The aim here is to find the biaxial strain in the (010) plane at which Si6GeSnO16 (C2) attains a density of 2.874 g/cm³, to within 0.010 g/cm³. The density is computed with PBEsol in GPAW. No settings other than -2, -1, 0, +1 and +2 % were considered in the runs.

Starting at 0 %, the result is 2.819 g/cm³. The current value is too low, and the physics offers a clear guide here: stretching a crystal usually lowers its density. Following this, the search turns to −2 %, where the value is 2.929 g/cm³.

Fitting a straight line to the last two results gives an estimate of about −1.0 %. The nearest available choice is −1 %, where the calculation returns 2.875 g/cm³. The value falls within the tolerance, and the search stops here, having used three runs.